Finding the biaxial strain in the (001) plane that gives CoNi2Pt3 (C2/m) the wanted volume per atom

We need the biaxial strain in the (001) plane that brings the volume per atom of CoNi2Pt3 (C2/m) to 12.87 Å³, within 0.01 Å³. Runs are made with EAM in LAMMPS. We can run at -1.5, -0.75, 0, +0.75 and +1.5 % and at no other setting.

Start at 0 %. Result: 12.74 Å³. The last result was too low. The next step follows because stretching a crystal usually gives it more volume. It is +0.75 %, which gives 12.81 Å³. By a straight line through the last two results, the target lies at about +1.39 %. Closest setting: +1.5 %. It gives 12.87 Å³. This is within the tolerance. The search ends after three runs.